Finding the share of In replaced by Ga at which AlIn3P4 (I-42m) reaches a target lattice parameter c

The aim is the share of In replaced by Ga at which AlIn3P4 (I-42m) has a lattice parameter c of 21.97 Å, to within 0.06 Å. Calculations use PBEsol in Quantum ESPRESSO. Runs are restricted to 0, 16.7, 66.7, 83.3 and 100 %, and the search is confined to these settings.

The first run, at 66.7 %, gives 22.14 Å. Since the result is too high and a single run says nothing about direction, 83.3 % is tried next. The result is 21.96 Å. That result is within the tolerance, and the search stops after two runs.